One candidate at a time, the change in volume per atom of 14 silver-doped crystals is calculated with r2SCAN in the unnamed code until one lies within 0.10 % of 1.26 %. Earlier calculations give the distance to the site's neighbours of each candidate, as listed below.

| candidate | crystal structure | defect | mean distance to neighbours (Å) |
|---|---|---|---|
| GeTe | R3m | Ag-doped, cell of 32 atoms | 3.072 |
| Ru2B3 | P6_3/mmc | Ag-doped, cell of 40 atoms | 2.279 |
| Al3Ru4Mo | I4/mmm | Ag-doped, cell of 32 atoms | 2.695 |
| AlCuSiSe4 | Ama2 | Ag-doped, cell of 42 atoms | 2.591 |
| WO3 | P4/ncc | Ag-doped, cell of 32 atoms | 1.988 |
| Cd2SnSeS2 | I4mm | Ag-doped, cell of 30 atoms | 2.811 |
| InCuSe2 | I-42d | Ag-doped, cell of 40 atoms | 2.626 |
| AlPt | P2_13 | Ag-doped, cell of 32 atoms | 2.686 |
| Zn2HgTe2Se | Cm | Ag-doped, +4.5% biaxial strain in the (10-10) plane, cell of 24 atoms | 2.699 |
| SiGeO4 | Cmmm | Ag-doped, −1.5% biaxial strain in the (001) plane, cell of 48 atoms | 1.988 |
| ZnWO4 | P2/c | Ag-doped, cell of 24 atoms | 2.222 |
| MnNi4Pd2Pt | P4mm | Ag-doped, cell of 32 atoms | 2.680 |
| CuAu | P4/mmm | Ag-doped, cell of 32 atoms | 2.751 |
| CdSnAs2 | I-42d | Ag-doped, cell of 32 atoms | 2.582 |

In earlier results for silver-doped crystals, the change in volume per atom is mostly smaller where the distance to the site's neighbours is larger. This is used to choose the next candidate.

For Ag-doped SiGeO4, the first candidate, the change in volume per atom comes out as 1.92 %. This is too high, so a crystal with a larger distance to the site's neighbours is next: Ag-doped ZnWO4, with 2.222 Å. It gives 3.69 %. With Ag-doped ZnWO4, the result moves away from the target, so the distance to the site's neighbours cannot be all that matters. The search proceeds. With the result too high, Ag-doped Zn2HgTe2Se is chosen for its larger distance to the site's neighbours of 2.699 Å. It yields -1.38 %. Since the result is below the target, the next candidate has a smaller distance to the site's neighbours. The choice is Ag-doped Ru2B3 (2.279 Å), which gives 1.25 %. With this result, the crystal sought has been found.